To find the biaxial strain in the (010) plane at which SrRuO3 (Imma) has an in-plane stress of 6.3 GPa (within 0.7 GPa), I ran PET-OMat-S calculations in UPET. Only -2, -1, +1 and +2 % are available as settings for the runs.

I started at -1 %, which gives -3.7 GPa. So far the value is too low. The next setting follows from the fact that more stretching needs more tensile stress, which points to +2 %. Its result is 5.9 GPa. With this result inside the tolerance, the search is complete after two runs.